Target: shear modulus of 59 GPa, within 3 GPa, among 11 crystals of space group R32. Method PET-OMAD-S, program UPET 0.3.1, one candidate per run.

The mean nearest-neighbour distance of each candidate, taken from earlier calculations, is listed below.

| candidate | mean nearest-neighbour distance (Å) |
|---|---|
| Nb3Al2W3 | 2.59 |
| Zr3Mo3Si2 | 2.61 |
| Ni3S2 | 2.22 |
| Ta3Al2W3 | 2.59 |
| Ta3Nb3Al2 | 2.65 |
| Ta3P2C | 2.42 |
| Ta3Nb3Pb2 | 2.73 |
| Ni3Se2 | 2.34 |
| TaNb2N3 | 2.21 |
| Ta3Nb3Ge2 | 2.63 |
| Mo3P2C | 2.34 |

Previous results show that, for crystals of space group R32, the mean nearest-neighbour distances and shear moduli mostly move in opposite directions: a larger mean nearest-neighbour distance goes with a lower shear modulus. The choice was made accordingly.

Starting with Nb3Al2W3, a shear modulus of 86 GPa is obtained.

Since the result is too high, Ta3Nb3Pb2 follows, its mean nearest-neighbour distance being larger at 2.73 Å. It gives 40 GPa.

By the linear estimate, the mean nearest-neighbour distance should be about 2.67 Å. Nearest among the remaining crystals: Ta3Nb3Al2, 2.65 Å, giving 57 GPa.

This matches the target within the tolerance, and the search ends with this crystal.